Identifying a crystal with the required Debye temperature from among crystals that contain copper

We require a crystal, from 11 crystals that contain copper, whose Debye temperature is 378.98 K (tolerance 8.00 K). Each candidate is calculated in turn with GPAW 26.7.0 at the PBEsol level.

Values of volume per atom from earlier calculations are available for all candidates and are given here.

| candidate | structure | volume per atom (Å³) |
|---|---|---|
| CuBr | rock salt | 18.4 |
| ZnInCdCuS4 | I-4 | 21.3 |
| CuAsS2 | P3m1 | 17.8 |
| CoCu3 | Cu3Au type | 11.2 |
| TaCu3As2I2 | Cmm2 | 24.1 |
| Cu2BrCl | P-4m2 | 20.3 |
| Li2VCuS4 | P-42m | 23.3 |
| Mg2AlCuS4 | I-42m | 20.3 |
| Al2NiCu | P-6m2 | 12.8 |
| Cs3CuGe4 | Pmmn | 34.1 |
| ZnCuP | half-Heusler | 14.6 |

For crystals that contain copper, previous results indicate that the Debye temperature is mostly lower where the volume per atom is larger. The choice of the next candidate follows this trend.

We began with Cs3CuGe4, which gives 148.58 K. Next comes Cu2BrCl, chosen for its smaller volume per atom of 20.3 Å³ because the last result was too low, and it yields 186.52 K. The value falls short of the target. We therefore moved to CoCu3, whose volume per atom is smaller at 11.2 Å³, and obtained 377.72 K. This is the crystal sought, and the search ends after three runs.